The task is to locate the share of Sb replaced by As for which the volume per atom of Al4BSb5 (Imm2) equals 21.770 Å³, with a tolerance of 0.300 Å³. All runs use PBEsol in VASP. Calculations are available only at 0, 40, 60, 80 and 100 %, so the question can be answered only for these settings.

At 40 %, the initial calculation yields 24.253 Å³. Because the value exceeds the target and one run gives no direction, the next calculation is made at 60 %, with the result 23.192 Å³. A linear estimate based on the last two results gives about 87 %. At 80 %, the nearest available setting, the value is 21.925 Å³. This lies within the tolerance, and the search ends.